I look for a maximum zone-centre phonon frequency without LO shift of 315.8 cm⁻¹, within 10.0 cm⁻¹, among 11 crystals of the WC type. The calculations are done with r2SCAN in VASP, one crystal at a time.

I start from the mean nearest-neighbour distance of the candidates, which is known from earlier calculations:

```
candidate  mean nearest-neighbour distance (Å)
AgRu                                      2.71
WN                                        2.19
NbN                                       2.25
VSe                                       2.51
TiC                                       2.21
ZrAl                                      3.03
TaAl                                      2.86
TaP                                       2.53
ZrS                                       2.64
CoAg                                      2.68
NiAg                                      2.69
```

For crystals of the WC type, I know from earlier results that the maximum zone-centre phonon frequency without LO shift mostly falls as the mean nearest-neighbour distance rises. Where I need a lower maximum zone-centre phonon frequency without LO shift, I pick a candidate whose mean nearest-neighbour distance is larger.

My first choice is TaP, with a result of 366.4 cm⁻¹. Since the value lies above the target, I choose a crystal with a larger mean nearest-neighbour distance. This is ZrS (2.64 Å), which gives 322.0 cm⁻¹. This is close enough to the target of 315.8 cm⁻¹, so I stop here with this crystal after two runs.